For NiCl2 (R-3m), we need the pressure at which its band gap comes to 0.94 eV within 0.01 eV. We find it with PBE+D3(BJ) runs in VASP. The available settings are 0, 1.5, 3 and 4.5 GPa, and runs are limited to these.

At 3 GPa, the first result is 0.89 eV.

The value is below the target. With only one point, the direction is unclear, so we try 1.5 GPa and get 0.95 eV.

The target of 0.94 eV is thus met within the tolerance after two runs.

By interpolation, the setting for exactly 0.94 eV is about 1.75 GPa.